Strain along [111] under uniaxial stress as a control on the Fermi velocity of Fe (bcc)

The aim here is to find the strain along [111] under uniaxial stress at which Fe (bcc) attains a Fermi velocity of 4.28 ×10⁵ m/s, to within 0.01 ×10⁵ m/s. The Fermi velocity is computed with TPSS in Quantum ESPRESSO. Before these calculations, the crystal structures had been relaxed with PBEsol. It should be kept in mind that the calculations were restricted to -2.4, -1.6, -0.8 and 0 %.

The search opens with a run at −0.8 %, which gives 4.20 ×10⁵ m/s. The value lies below the target. Since one run alone cannot show the direction, we try −1.6 % next and obtain 4.25 ×10⁵ m/s. A straight line through the last two runs reaches the target at about −2.08 %. The nearest available setting is −2.4 %, which gives 4.30 ×10⁵ m/s. No available setting meets the target of 4.28 ×10⁵ m/s within the tolerance. The results for the neighbouring settings −2.4 % and −1.6 % bracket it, but both miss. Of the two, −2.4 % comes closest, giving 4.30 ×10⁵ m/s, and linear interpolation places the target at roughly −2.08 %.